Which of 9 crystals that contain lutetium has a density of states near the Fermi level of 0.628 states/eV per atom, to within 0.020 states/eV per atom? The density of states near the Fermi level is obtained candidate by candidate from PBE calculations in CP2K. Before these calculations, the structures had been relaxed using PBEsol.

The table below lists the candidates together with their known mean atomic mass.

```
candidate           mean atomic mass (u)
LuCo3Ag2 (P6/mmm)                  94.58
LuZrHf2 (P-6m2)                   155.79
LuCrAsS (P4/nmm)                   83.49
LuYMgGe2 (Cmmm)                    86.69
LuNi2B2C (I4/mmm)                  54.33
LuWAs3 (R-3c)                     116.72
LuScMn2O6 (P-3m1)                  42.58
Lu6ZnInC2 (P4/mmm)                125.40
LuYMgAl (F-43m)                    78.79
```

In earlier work on crystals that contain lutetium, crystals with a higher mean atomic mass were mostly found to have a higher density of states near the Fermi level. The search uses this tendency to select candidates. Calculated first, Lu6ZnInC2 has a density of states near the Fermi level of 0.679 states/eV per atom. The value lies above the target. The search therefore moves to LuWAs3, with a lower mean atomic mass of 116.72 u, and obtains 0.620 states/eV per atom. With its result inside the tolerance, this crystal is the one sought, and no further candidates are examined.